### Finding the pressure at which Ta2Nb2CN3 (P4/mmm) reaches a chosen volume per atom

Using VASP and r2SCAN, we look for the pressure at which the calculated volume per atom of Ta2Nb2CN3 (P4/mmm) equals 10.798 Å³, allowing a deviation of 0.010 Å³. For this task, the runs have been set up at 0, 2, 4, 6 and 8 GPa and at no other settings.

Our first run is at 0 GPa, and it comes out at 10.823 Å³. Our current result is too high, and we know that pressure lowers the volume per atom. This tells us which side of the range to search, and the next run, with 2 GPa, gives 10.759 Å³. Since 0 GPa and 2 GPa are neighbouring settings and neither of their results comes within the tolerance of the target, there is nothing left to try, even though the target of 10.798 Å³ lies between them. We therefore record 0 GPa, with 10.823 Å³, as the closest setting, and note that linear interpolation puts the target at about 0.8 GPa.